# Choosing among films with (11-20) faces that contain silver to match a set work function

Using LDA in VASP 6.6.1, we look through 8 films with (11-20) faces that contain silver one by one for a work function of 4.61 eV, within 0.04 eV.

We already have the mean nearest-neighbour distances of all the candidates from earlier work:

```
candidate,crystal structure,film,mean nearest-neighbour distance (Å)
MgAg(11-20),R-3m,6.0 Å,2.7281
SrCuAgSi(11-20),R3m,4.2 Å,2.5418
AgAuSeS(11-20),R3m,6.0 Å,2.3535
SrAgAs(11-20),P6_3/mmc,6.7 Å,2.7117
CoAg(11-20),WC type,7.9 Å,2.3990
InAg2(11-20),R3m,9.1 Å,2.7561
Li3Ag2(11-20),–,"8 Å, Ag at the surface",2.5456
Ag2F(11-20),CdI2 type,7.2 Å,2.3780
```

Earlier results for films with (11-20) faces that contain silver show that those with a larger mean nearest-neighbour distance mostly have a smaller work function, which guides the choice.

For Ag2F(11-20), the first candidate, the calculated work function is 4.71 eV.

Since the value is too high, a crystal with a larger mean nearest-neighbour distance comes next. That is CoAg(11-20), at 2.3990 Å, and it yields 4.58 eV.

That makes this the crystal we were after, and the search is complete.